## Setting the reflectance at 589 nm of TiIr (CsCl type) through the pressure

The question here is at which pressure the reflectance at 589 nm of TiIr (CsCl type) reaches 44.76 %, within 0.05 %. I answered it with AM05 calculations in VASP 6.6.1. Keep in mind that we can run it at 0, 4, 8 and 12 GPa, and at no other setting.

The first run was at 4 GPa, with a result of 45.23 %. This is above the target, but a single run doesn't show which way to move. A second run at 0 GPa gave 45.70 %. Going by a straight line through the last two points, the target should be reached near 8.0 GPa. The nearest available setting, 8 GPa, gave 44.88 %.

Since the last step helped but didn't go far enough, I continued to 12 GPa. The result was 44.73 %. This result is close enough to 44.76 %, so no further runs are needed. The search took four runs in total. Interpolating between the runs, exactly 44.76 % would be reached at about 11.20 GPa.